The question is at what biaxial strain in the (001) plane the density of NiAg5Sn2 (Pm) equals 9.535 g/cm³, give or take 0.005 g/cm³. Each run is a PBE calculation in VASP. Calculations can be done at -1.5, -0.75, 0, +0.75 and +1.5 % and at no other setting.

At 0 %, the result is 9.489 g/cm³. So far the result is too low. We know that stretching a crystal usually lowers its density. That points to -1.5 %, which gives 9.549 g/cm³. The results at -1.5 % and 0 % lie on either side of the target. A run at -0.75 %, between the two, gives 9.525 g/cm³. This search comes up empty. The results for -1.5 % and -0.75 %, which are next to each other, bracket 9.535 g/cm³, but neither is within the tolerance. -0.75 % gets closest, at 9.525 g/cm³. A straight line between them crosses the target at roughly -1.06 %.